Here the task is to tune the biaxial strain in the (0001) plane until the maximum zone-centre phonon frequency without LO shift of Li2BrCl (P3m1) is 371 cm⁻¹, within 2 cm⁻¹. The runs are done with revPBE+D3(BJ) in VASP 6.6.1. You can only run the calculation at the following settings: -1, 0, +1 and +2 %.

The first run, at -1 %, gives 406 cm⁻¹. Our first run sat at the end of the range of settings, and its value came out too high. Only settings on one side remain, so we try 0 % next, which gives 395 cm⁻¹.

Fitting a straight line through the last two runs gives about +2.2 % for the target. The next run is therefore at +2 %, the nearest available setting, and gives 372 cm⁻¹. That is close enough to the target of 371 cm⁻¹, and we stop after three runs.